The target is a band gap of 2.973 eV for PbO (Pbcm), within 0.001 eV. I varied the shear strain between [001] and [100] and calculated each setting with HSE06@PBE in GPAW. The structures were not relaxed with the method used here. That step was done with PBE+D3(BJ). The settings available to me are 0, +2.25, +4.5 and +6.75 %, and nothing in between.

The first run, at 0 %, gives 2.976 eV.

My first run sat at the very end of the available settings. Its value came out too high. So the search can only move in one direction. I ran +4.5 % next. The result is 2.939 eV.

The results at 0 % and +4.5 % bracket the target. The next run was at +2.25 %, in between, and gives 2.971 eV.

No setting meets the tolerance. 0 % and +2.25 % are neighbours, and the target of 2.973 eV falls between their results. Both miss it by too much. The nearest is +2.25 % at 2.971 eV. Interpolating linearly, the target would be reached near +1.4 %.